The task is to find, among 13 crystals of space group R-3m, a crystal whose volume per atom lies within 0.9 Å³ of 21.7 Å³. Candidates are calculated one after the other with r2SCAN in VASP 6.6.1. The table below gives the known mean atomic mass of each candidate.

\begin{tabular}{lr}
\hline
candidate & mean atomic mass (u) \\
\hline
HgCN2 & 60.2 \\
ScAuSe2 & 100.0 \\
InSbTe2 & 122.9 \\
CaZrN2 & 39.8 \\
SiGe & 50.4 \\
CoNi3 & 58.8 \\
CaNi4O8 & 31.0 \\
NaTlO2 & 64.8 \\
RbICl2 & 70.8 \\
CoNi2RuSi8 & 41.8 \\
V2N & 38.6 \\
Ti4C3O & 30.4 \\
TaNbCN & 75.0 \\
\hline
\end{tabular}

Since earlier results for crystals of space group R-3m show a higher mean atomic mass mostly going with a larger volume per atom, the mean atomic mass is used to guide the choice. The search starts with CoNi2RuSi8, which gives a volume per atom of 13.2 Å³. This is too low, so a crystal with a higher mean atomic mass is next: RbICl2, whose mean atomic mass is 70.8 u. It gives 33.6 Å³. According to a straight line through the last two results, a mean atomic mass of about 53.9 u should meet the target. The closest of the remaining crystals is SiGe, with 50.4 u, which gives 21.4 Å³. This crystal is the one that was looked for, and the search ends after three runs.